### Target elastic constant C13: a search across crystals of space group P-4m2

This section describes how I searched 12 crystals of space group P-4m2 for an elastic constant C13 of 150.9 GPa (within 1.0 GPa), computing the elastic constant C13 for each candidate in turn with PBEsol in Quantum ESPRESSO.

The mean nearest-neighbour distance of each candidate is known from earlier calculations and is listed below.

| candidate | mean nearest-neighbour distance (Å) |
|---|---|
| ZnBeS2 | 2.1696 |
| AlBP2 | 2.1100 |
| KYMgN2 | 2.3975 |
| NbSiC2 | 1.9596 |
| Cd2SeS | 2.5609 |
| In2SbP | 2.6433 |
| GaAlP2 | 2.3606 |
| Al3GaSb4 | 2.6581 |
| AlGa3P4 | 2.3570 |
| Al4Sb3As | 2.5989 |
| GaBP2 | 2.1019 |
| InBP2 | 2.1651 |

Earlier results for crystals of space group P-4m2 show that those with a larger mean nearest-neighbour distance mostly have a lower elastic constant C13. I used this to guide the choice of the next candidate. The first candidate is GaBP2, whose elastic constant C13 comes out as 72.5 GPa. Because this is too low, I picked NbSiC2 next, with a smaller mean nearest-neighbour distance (1.9596 Å). The calculation yields 151.0 GPa. This crystal is therefore the one I was looking for.